Share of Ag replaced by In required for a given lattice parameter b of Ag2O3 (Fdd2)

This section determines, by PBEsol calculations in the unnamed plane-wave code, the share of Ag replaced by In that brings the lattice parameter b of Ag2O3 (Fdd2) to 12.8650 Å within 0.0020 Å. Runs can be performed at 0, 8.33, 12.5 and 25 %, and at no other setting.

A first calculation at 8.33 % returns 12.8597 Å.

Since the result lies below the target and one run fixes no direction, a further run is made at 12.5 %. It yields 12.8691 Å. The target 12.8650 Å is bracketed by the results for the adjacent settings 8.33 % and 12.5 %, and neither result is within the tolerance. Of the two, 12.5 % comes closer, at 12.8691 Å. Interpolating linearly, the target would be reached near 10.7 %.